The question is which biaxial strain in the (010) plane brings the density of TiTaAl3Co (Amm2) to 6.960 g/cm³, within 0.010 g/cm³. Calculations with PBEsol in GPAW answer it. The set of possible settings is limited to 0, +0.75, +1.5 and +2.25 %.

Starting at 0 % yields 6.984 g/cm³. So far the result is too high. Since stretching a crystal usually lowers its density, the next setting is +0.75 %. It gave 6.933 g/cm³. The search finds no suitable setting. 0 % and +0.75 % are adjacent, and 6.960 g/cm³ lies between their results. Both miss the tolerance. The best of the two is 0 %, at 6.984 g/cm³. A linear estimate places the target at about +0.35 %.